The volume per atom of ZnS (zinc blende) depends on the share of S replaced by Se. The aim is a value of 20.08 Å³, within 0.20 Å³. The runs use rev-vdW-DF2 in CP2K. Calculations are available only at 0, 25, 50, 75 and 100 %.

A first calculation at 50 % yields 21.69 Å³. The target is lower than this. To learn which way to go, a second run is made at 75 %. It yields 22.57 Å³. The straight line through the last two points gives 4 %. The nearest possible setting is 0 %. There the value is 20.01 Å³. The tolerance is met. The search took three runs in total.